The band gap of crystals of space group I-4m2 and the search for a wanted value

The task is to find one of 11 crystals of space group I-4m2 whose band gap is 1.291 eV, within 0.090 eV. The band gap is obtained from calculations with r2SCAN+D3(BJ) in VASP, made for a single candidate at a time. All structures had first been relaxed with PBEsol, and the present calculations were carried out on these relaxed structures.

For guidance we have the mean atomic mass of each candidate, which is known in advance and given in the following table.

```
candidate,mean atomic mass (u)
AlIn2Sb2N,86
Al3Sb2As,67
Al2Ga2InP5,46
Mg4SbNCl2,38
BaGaCuP2,67
SnSb2Te4,125
Ga3SbAs2,80
MgZn2SeS2,50
InSi,71
Al3Sb2P,59
Mg4PNCl2,27
```

Earlier results for crystals of space group I-4m2 show that those with a higher mean atomic mass mostly have a smaller band gap. This guides the choice among the candidates. The first candidate is SnSb2Te4, whose band gap comes out as 0.000 eV. Being too low, this points towards a lower mean atomic mass. The candidate AlIn2Sb2N, with a mean atomic mass of 86 u, gives 0.000 eV. This is too low, so a crystal with a lower mean atomic mass comes next: MgZn2SeS2, whose mean atomic mass is 50 u. It gives 2.623 eV. The value is above the target, and the next candidate is therefore Ga3SbAs2, whose mean atomic mass of 80 u is higher. Its result is 0.467 eV. To raise the result, a crystal with a lower mean atomic mass is chosen, namely Al3Sb2As at 67 u, and it yields 1.332 eV. This is the crystal that was sought, and the search ends here.